The aim is a crystal with an elastic constant C33 of 258 GPa, within 5 GPa, chosen from 9 crystals that contain chromium. Candidates are calculated one by one with PET-OMat-S in UPET. From earlier calculations I already know the volume per atom of each candidate:

| candidate | structure | volume per atom (Å³) |
|---|---|---|
| CrSn2 | P6_222 | 20.27 |
| CrAl5 | R-3c | 14.85 |
| CrIn2FeCu4 | R-3m | 14.65 |
| CrFeSb2 | P-3m1 | 18.84 |
| TiCr2Ga5 | I4/mmm | 15.15 |
| YCrGe3 | P6_3/mmc | 18.25 |
| VMnCrAlO6 | R3 | 10.19 |
| CrRu3Si4 | R3 | 13.05 |
| Na3CrI6 | P-31c | 37.89 |

Earlier results for crystals that contain chromium show that those with a larger volume per atom mostly have a lower elastic constant C33. I use this to guide my choice. For Na3CrI6, the first candidate, I find 18 GPa. Since the value lies below the target, I choose a crystal with a smaller volume per atom. This is TiCr2Ga5 (15.15 Å³), which gives 157 GPa. The value falls short, so I look for a smaller volume per atom and pick VMnCrAlO6, at 10.19 Å³. Its result is 261 GPa. That is within the tolerance, so this is the crystal I was looking for.